The 13 crystals that contain aluminium are searched for a band gap of 1.4 eV, within 0.1 eV, by calculating one candidate at a time with WC in GPAW. Structures had been relaxed with r2SCAN before these calculations. Already known for all candidates is the mean atomic mass:

<table>
<tr><th>candidate</th><th>mean atomic mass (u)</th></tr>
<tr><td>Al2InP3 (Imm2)</td><td>43.6</td></tr>
<tr><td>Al3In3WO12 (R3)</td><td>42.2</td></tr>
<tr><td>ScAl2GaS6 (R3)</td><td>36.1</td></tr>
<tr><td>Sc3Al3B2N8 (Pm)</td><td>21.8</td></tr>
<tr><td>AlGaSbAs (R3m)</td><td>73.3</td></tr>
<tr><td>Ti2AlCu (P2_1/m)</td><td>46.6</td></tr>
<tr><td>TiAl6W (C2/m)</td><td>49.2</td></tr>
<tr><td>Al2Ga6AsP7 (P3m1)</td><td>47.8</td></tr>
<tr><td>Nb12Al2GaSn (Fm-3)</td><td>84.8</td></tr>
<tr><td>Mn2AlGaSn2 (P4mm)</td><td>74.0</td></tr>
<tr><td>LaYAl2O6 (P-3m1)</td><td>37.8</td></tr>
<tr><td>AlGeP (P3m1)</td><td>43.5</td></tr>
<tr><td>Al3Cu2Ag (Fmm2)</td><td>52.7</td></tr>
</table>

Earlier results for crystals that contain aluminium show that a higher mean atomic mass mostly goes with a smaller band gap. This guides the choice among the candidates. The first candidate is Mn2AlGaSn2, with a band gap of 0.0 eV. This is too low, so a crystal with a lower mean atomic mass comes next: Al3Cu2Ag, with 52.7 u. It gives 0.0 eV. Too low, hence a lower mean atomic mass. ScAl2GaS6, at 36.1 u, gives 1.4 eV. The value falls inside the tolerance, so the search stops with this crystal.